Out of 8 crystals of space group P-3m1 that contain sulfur, I looked for one with a product of resistivity and mean free path of 31.3 ×10⁻¹⁶ Ω m², within 0.5 ×10⁻¹⁶ Ω m². Each candidate was calculated in turn using PBEsol in VASP 6.6.1. Earlier calculations give the volume per atom for every candidate, as shown in the following table.

| candidate | volume per atom (Å³) |
|---|---|
| LiTiS2 | 15.26 |
| TiCuS2 | 14.64 |
| KTiS2 | 19.95 |
| Lu3Sb2S | 24.14 |
| Sc3Sb2S | 21.82 |
| Y3Sb2S | 25.73 |
| TiAgS2 | 16.70 |
| La3Sb2S | 30.36 |

Previous results indicate that, for crystals of space group P-3m1 that contain sulfur, those with a larger volume per atom tend to have a larger product of resistivity and mean free path as well. I used this to select the candidates.

The search started with Y3Sb2S, giving a product of resistivity and mean free path of 27.6 ×10⁻¹⁶ Ω m². The result falls short of the target, so La3Sb2S was chosen for its larger volume per atom (30.36 Å³). It gives 31.1 ×10⁻¹⁶ Ω m². The result is within the tolerance of the target, which means this is the crystal being looked for. The search took two runs.